The goal is a mean nearest-neighbour distance of 2.388 Å for CoGe (C2/m), give or take 0.001 Å. The question is what biaxial strain in the (001) plane gets there. We use PET-OMat-S calculations in UPET to find out. Runs were possible at a fixed set of settings only. These were -2.4, -1.6, -0.8 and 0 %.

We start at 0 %. The result is 2.397 Å. The search tries -1.6 % next and gets 2.378 Å. The reason for this choice is simple. The value was too high, and stretching a crystal usually moves its atoms apart. Draw a straight line through the last two points. It reaches the target near -0.76 %. At -0.8 %, the nearest option, the result is 2.388 Å. That meets the target of 2.388 Å, so the search is over.